At which biaxial strain in the (001) plane does the in-plane stress of AgMo (Cmmm) come to 2.429 GPa, within 0.500 GPa? The search answers this with PET-OMat-S calculations in UPET 0.3.1. Calculations are available only at -1.6, -0.8, +0.8 and +1.6 %.

The starting point is −0.8 %. There the value is −2.530 GPa.

A result that is too low calls for a change of setting. The change is chosen because more stretching needs more tensile stress. +0.8 % is taken next. It yields 2.188 GPa.

This value is close enough to the target. The search is complete.